## The mean nearest-neighbour distance of NbC (rock salt) and the share of Nb replaced by W needed to hit the target

I wanted to find the share of Nb replaced by W at which NbC (rock salt) has a mean nearest-neighbour distance of 2.2233 Å (tolerance 0.0020 Å), so I ran VASP with PBEsol at several settings. Of all the settings, only 0, 25, 50, 75 and 100 % are open to me for runs.

I began with 100 %, which gave 2.1749 Å. The value from my first run was too low, and that run had used the last setting available in that direction. That left one side only, so I tried 75 % and got 2.1846 Å. That moved toward the target, though not enough. I continued to 25 % and got 2.2098 Å. The direction was right but the step too small, so the next run was at 0 %, which gave 2.2240 Å. This is close enough to 2.2233 Å, and the search ended with that run. Interpolating between the runs, exactly 2.2233 Å would be reached at about 1.2 %.

The table below collects the runs described above, in the order in which I made them.

```
share replaced (%)  mean nearest-neighbour distance (Å)
100                                              2.1749
75                                               2.1846
25                                               2.2098
0                                                2.2240
```